Using PBE in SIESTA 5.4.2, we look through 13 films that contain sulfur one by one for an ionisation energy of 4.453 eV, within 0.100 eV. From previous calculations, the mean nearest-neighbour distance of each candidate is as follows.

<table>
<tr><th>candidate</th><th>crystal structure</th><th>film</th><th>mean nearest-neighbour distance (Å)</th></tr>
<tr><td>NaS(10-10)</td><td>P-62m</td><td>11.0 Å</td><td>2.488</td></tr>
<tr><td>CdZnS2(11-20)</td><td>R3m</td><td>7.9 Å</td><td>2.382</td></tr>
<tr><td>MgZn4S5(11-20)</td><td>R3m</td><td>3.9 Å</td><td>2.304</td></tr>
<tr><td>Pb2SeS(100)</td><td>Pmmn</td><td>8.6 Å</td><td>2.816</td></tr>
<tr><td>Cd4HgS5(100)</td><td>I-4m2</td><td>6.3 Å</td><td>2.525</td></tr>
<tr><td>TiS2(001)</td><td>Fd-3m</td><td>9.6 Å</td><td>2.345</td></tr>
<tr><td>Zn2SeS(11-20)</td><td>R3m</td><td>5.9 Å</td><td>2.367</td></tr>
<tr><td>TiSnS4(110)</td><td>Imma</td><td>5.1 Å</td><td>2.379</td></tr>
<tr><td>BaAg2S2(11-20)</td><td>P-3m1</td><td>6.6 Å</td><td>2.683</td></tr>
<tr><td>Na2S(110)</td><td>antifluorite</td><td>9.3 Å</td><td>2.787</td></tr>
<tr><td>MgMnS2(010)</td><td>Cm</td><td>5.5 Å</td><td>2.424</td></tr>
<tr><td>KCrS2(11-20)</td><td>R-3m</td><td>7.2 Å</td><td>2.539</td></tr>
<tr><td>Sr2SO(11-20)</td><td>R-3m</td><td>7.8 Å</td><td>2.511</td></tr>
</table>

In earlier work on films that contain sulfur, the ionisation energy has generally been lower where the mean nearest-neighbour distance is larger, so we pick candidates with that in mind.

For TiSnS4(110), the first candidate, the calculated ionisation energy is 5.984 eV.

Since the value is too high, a crystal with a larger mean nearest-neighbour distance comes next. That is BaAg2S2(11-20), at 2.683 Å, and it yields 3.833 eV.

From a straight line through the last two results, the mean nearest-neighbour distance we want is about 2.595 Å. The nearest remaining candidate is KCrS2(11-20) (2.539 Å), giving 3.109 eV.

For KCrS2(11-20), the result moves away from the target, which the rule of thumb did not lead us to expect. Other factors besides the mean nearest-neighbour distance must play a part, so the search goes on. Since the value is too low, a crystal with a smaller mean nearest-neighbour distance comes next. That is CdZnS2(11-20), at 2.382 Å, and it yields 5.990 eV.

The linear estimate from the last two results is a mean nearest-neighbour distance of about 2.466 Å. The closest remaining candidate is NaS(10-10), at 2.488 Å, which gives 3.579 eV.

The last two results, taken on a straight line, reach the target at a mean nearest-neighbour distance of approximately 2.450 Å. The candidate closest to this value is MgMnS2(010) (2.424 Å), for which the result is 4.387 eV.

This is the crystal we were looking for, so the search ends here.